### Finding a target density among crystals of space group Pmm2 that contain carbon

Question for this entry: which of the 14 crystals of space group Pmm2 that contain carbon reaches a density of 7.0 g/cm³ (within 0.4 g/cm³)? Each candidate gets its own SevenNet-l3i5 calculation in SevenNet.

Known beforehand for all candidates: the mean atomic mass, as follows.

```
candidate  mean atomic mass (u)
ZrTaC2                     74.0
TiMoC2                     42.0
RuWCN                      77.7
TaWCN                      97.7
VWCN                       65.2
NbWCN                      75.7
CrMoC2                     43.0
GeSnPb3C3                 106.1
Si7C                       26.1
WMoC2                      76.0
TiNbW2C4                   69.6
Nb2CN                      53.0
SiC                        20.0
NbMoCN                     53.7
```

Earlier results for crystals of space group Pmm2 that contain carbon show that those with a higher mean atomic mass mostly have a higher density. I use this to choose the next candidate.

For ZrTaC2, the first candidate, the result is 10.2 g/cm³.

Too high. I moved to Nb2CN, whose mean atomic mass is lower (53.0 u), and got 7.6 g/cm³.

The last two results point, along a straight line, to a mean atomic mass near 48.2 u. I ran CrMoC2, whose mean atomic mass is 43.0 u, and got 7.5 g/cm³.

That is too high, so next is a crystal with a lower mean atomic mass: Si7C, at 26.1 u. It gives 2.4 g/cm³.

A straight line through the last two results puts the target at a mean atomic mass of about 41.3 u. Among those left, TiMoC2 comes nearest (42.0 u), and it gives 6.8 g/cm³.

TiMoC2 comes out at 6.8 g/cm³, which meets the target of 7.0 g/cm³.